Calculations with rev-vdW-DF2 in VASP are used to find the biaxial strain in the (111) plane at which BaSnO3 (cubic perovskite) attains a minimum direct gap of 1.116 eV, to within 0.040 eV. The crystal structures were relaxed beforehand with PBEsol. Calculations are available only at the settings -2, -1, 0, +1 and +2 %.

Starting at 0 %, the calculation returns 1.367 eV.

As the value exceeds the target and the direction of change is not yet known, a further run at −2 % is made. It yields 1.601 eV.

By a linear estimate through the last two points, the target lies at about +2.1 %. The next run therefore uses +2 % and gives 0.897 eV.

A straight line through the last two runs reaches the target at about +0.8 %. The nearest available setting is +1 %, which gives 1.132 eV.

With the result inside the tolerance, the search is complete after four runs.